For LiF (rock salt), we search for the share of F replaced by H that gives a band gap of 5.90 eV within 0.30 eV, using LDA in GPAW. A run is possible at 0, 33.3, 50, 83.3 and 100 %, and at no setting in between or beyond.

The search begins at 0 %, which gives 9.30 eV. A value that is too high at the outermost setting leaves only one direction open. The search therefore tries 50 % next and obtains 4.79 eV. A straight line through the two latest runs hits the target at roughly 38 %. At 33.3 %, the nearest available setting, the result is 6.10 eV. With this result inside the tolerance, the search is complete.